This search covers 11 crystals that contain gallium and looks for a bulk modulus of 165 GPa within 5 GPa, using MACE-MPA-0 as implemented in MACE for one candidate after another. From earlier calculations we already know the formation energy of every candidate. Here they are:

| candidate | structure | formation energy (eV/atom) |
|---|---|---|
| GaIn5As5P | Cm | −0.259 |
| Al2Ga4P3N3 | Cm | −0.466 |
| Ga3InSb4 | P-43m | −0.143 |
| YAl4Ga3N8 | Cm | −1.027 |
| GaInP2 | P-4m2 | −0.310 |
| ScAlGa2N4 | P2/m | −0.769 |
| Al2Ga2Sb3As | Pm | −0.206 |
| LiGaAsI | R3m | −0.673 |
| GaAgO2 | I-42d | −1.309 |
| Sc5Ga3O12 | R3 | −3.014 |
| Al2Ga3InP6 | Cm | −0.446 |

Earlier results for crystals that contain gallium show that those with a higher formation energy mostly have a lower bulk modulus. We use this to guide the choice among the candidates.

1. The first candidate is GaAgO2. Its bulk modulus comes out as 91 GPa.
2. To bring the value up we choose a lower formation energy: Sc5Ga3O12 has −3.014 eV/atom and gives 168 GPa.

The result lies within the tolerance, so this crystal is the one we wanted.